## AlRu (CsCl type): isotropic strain required for a target volume per atom

For AlRu (CsCl type), the aim is a volume per atom of 13.57 Å³, within 0.08 Å³, by adjusting the isotropic strain. Each run is calculated with PBEsol in the unnamed plane-wave code. Calculations are available only at -3, -2.5, -2, -1, 0, +0.5, +1, +1.5, +2 and +2.5 %.

The search starts at -2 %, which gives 12.42 Å³. The result is too low, and because a stretched lattice has more volume per atom, the search moves to +0.5 %, where the value is 13.39 Å³.

Drawn through the last two runs, a straight line meets the target at about +0.96 %. The next run is at +1 %, the nearest setting, and gives 13.59 Å³. This falls within the tolerance, which concludes the search.